Which of 12 crystals that contain hydrogen has a band gap of 4.6 eV, within 0.2 eV? The band gap was calculated for one candidate at a time with PBE0@PBE in GPAW. The crystal structures used here had previously been relaxed with PBEsol.

The table below lists the mean atomic mass of each candidate, which is already known.

<table>
<tr><th>candidate</th><th>structure</th><th>mean atomic mass (u)</th></tr>
<tr><td>NaLi3H4</td><td>Pm-3m</td><td>6.0</td></tr>
<tr><td>MgWH2O5</td><td>P-1</td><td>32.2</td></tr>
<tr><td>Ba2SrAl3Si3H3</td><td>R3</td><td>44.2</td></tr>
<tr><td>Cs2H2SeSO8</td><td>Pc</td><td>36.2</td></tr>
<tr><td>Na3LiH4</td><td>Pm-3m</td><td>10.0</td></tr>
<tr><td>NaHSe</td><td>Pbcm</td><td>34.3</td></tr>
<tr><td>LiAg3H4F8</td><td>R-3m</td><td>30.4</td></tr>
<tr><td>KH</td><td>rock salt</td><td>20.1</td></tr>
<tr><td>CsPTeH2O3</td><td>Cm</td><td>42.7</td></tr>
<tr><td>KBaH3</td><td>cubic perovskite</td><td>35.9</td></tr>
<tr><td>Mg2SnH2O5</td><td>Imm2</td><td>24.9</td></tr>
<tr><td>SrGaSiH</td><td>P3m1</td><td>46.6</td></tr>
</table>

The selection is guided by earlier results for crystals that contain hydrogen: in these, a higher mean atomic mass mostly goes with a smaller band gap.

Starting with Ba2SrAl3Si3H3, the result is 1.7 eV.

The next candidate is Mg2SnH2O5, selected for its lower mean atomic mass of 24.9 u, since the previous value was too low. Its result is 5.0 eV.

Linear estimate from the last two results: a mean atomic mass of about 27.2 u. The closest remaining candidate is LiAg3H4F8, at 30.4 u. It gives 4.7 eV.

This crystal meets the target within the tolerance and is the one sought.